### Finding the strain along [0001] under uniaxial stress that gives ZnSiN2 (R-3m) a target density

We want to find the strain along [0001] under uniaxial stress at which ZnSiN2 (R-3m) has a density of 5.933 g/cm³, to within 0.005 g/cm³, using PET-MAD-S 1.6 in UPET. The calculations can only be carried out at 0, +0.8, +1.6 and +2.4 %, so the answer has to come from among these settings.

Starting from +0.8 %, the result is 5.899 g/cm³.

Our current value is too low. Physics points the way here: stretching a crystal usually lowers its density. Following that, we moved to 0 % and obtained 5.933 g/cm³. That is close enough to the target of 5.933 g/cm³, and no further runs are needed.